Searching over the strain along [0001] under uniaxial stress for a target density in GaAs (wurtzite)

At what strain along [0001] under uniaxial stress does the density of GaAs (wurtzite) reach 5.166 g/cm³, to within 0.007 g/cm³? We answer this with calculations using PBEsol in VASP. Calculations are possible at 0, +1.2, +2.4 and +3.6 %, but not at any setting in between.

The first run, at +1.2 %, gives 5.257 g/cm³. The current value is too high, and stretching a crystal usually lowers its density. This points towards +3.6 %, where the result is 5.169 g/cm³. The target of 5.166 g/cm³ is met within the tolerance, and the search ends here.